## Searching crystals that contain hafnium for a chosen maximum zone-centre phonon frequency without LO shift

Which of 13 crystals that contain hafnium has a maximum zone-centre phonon frequency without LO shift of 765.96 cm⁻¹, within 30.00 cm⁻¹? We calculate the maximum zone-centre phonon frequency without LO shift for one candidate at a time with MACE-MPA-0+D3(BJ) in MACE.

Each candidate's bulk modulus, taken from earlier calculations:

| candidate | structure | bulk modulus (GPa) |
|---|---|---|
| BaHfP2O8 | P-3m1 | 68.49 |
| BaSr2Hf3O9 | P4/mmm | 167.79 |
| Sr3HfGeO7 | I4mm | 140.65 |
| Sr2HfGeO6 | Fm-3m | 173.63 |
| BaHfAl2O6 | P4/mmm | 186.45 |
| HfPt2Se6 | C2/m | 44.08 |
| Hf2AlPt2Sb | I-42d | 162.13 |
| ZrHfO4 | I-4m2 | 163.10 |
| CsScHf2O6 | Amm2 | 135.69 |
| HfTiAs2Br2 | Pm | 30.60 |
| HfSn2Se6 | C2/m | 26.63 |
| Sr2ZrHfO6 | P4/m | 153.96 |
| HfSe2 | CdI2 type | 30.78 |

Among crystals that contain hafnium, those with a higher bulk modulus mostly have a higher maximum zone-centre phonon frequency without LO shift, according to earlier results. The search follows this.

Starting with BaSr2Hf3O9, we obtain 822.63 cm⁻¹. The result exceeds the target, so a lower bulk modulus is needed. Sr2ZrHfO6 has 153.96 GPa and gives 764.71 cm⁻¹. This crystal fits. No further candidate is needed.